We want to know the share of Pd replaced by Ni at which FeCoPd (P3m1) has a lattice parameter a of 2.5232 Å, to within 0.0090 Å. The runs below were done with MACE-MPA-0 in MACE. Keep in mind that runs exist for 0, 33.3, 66.7 and 100 % only.

At 0 %, the first run gives 2.6969 Å. With the first run at the edge of the range and its value too high, there is just one direction left. We continue with 33.3 % and obtain 2.6293 Å. From a linear estimate based on the last two runs, the target should lie at about 86 %. Running at 100 %, the closest available setting, gives 2.5205 Å. That is close enough to the target of 2.5232 Å, and the search ends after three runs.